Which of 9 crystals of two elements reaches a minimum direct gap of 3.06 eV, to within 0.40 eV? Candidates are calculated in turn with DSH in VASP 6.6.1. All structures were first relaxed with HSE06+D3 and then used for these calculations. The search can draw on the mean atomic mass, which is known for every candidate:

\begin{tabular}{lr}
\hline
candidate & mean atomic mass (u) \\
\hline
SiS2 (CdI2 type) & 30.7 \\
HgO (Pnma) & 108.3 \\
CF4 (C2/c) & 17.6 \\
RuO4 (C2/c) & 33.0 \\
CS2 (Cmce) & 25.4 \\
MoSe2 (P6\_3/mmc) & 84.6 \\
HgS (Pnma) & 116.3 \\
CO2 (rutile) & 14.7 \\
HgSe (Pnma) & 139.8 \\
\hline
\end{tabular}

The choice is guided by earlier results for crystals of two elements: in these, a higher mean atomic mass mostly comes with a smaller minimum direct gap.

1. Calculation starts with HgSe, whose minimum direct gap comes out at 2.33 eV.
2. With the result below the target, the search moves to a lower mean atomic mass and takes HgS (116.3 u), which gives 3.22 eV.

This crystal is the one sought, which ends the search after two runs.